**ScAlN2 (Pmmn) with the thickness of a film with (010) faces varied to match a required band gap**

The exercise asked at which thickness of a film with (010) faces the band gap of ScAlN2 (Pmmn) reached 2.77 eV, within 0.02 eV. Calculations with HSE06 in VASP were used to answer it. Before these calculations, the crystal structures had been relaxed with PBEsol. Calculations were limited to the settings 4.4, 6.5, 8.7 and 10.9 Å.

At 6.5 Å, the first calculation gave 2.47 eV.

As the first value was too low and its trend unknown, a second run was made at 4.4 Å, which gave 2.77 eV.

This fell within the tolerance, so the search was complete after two runs.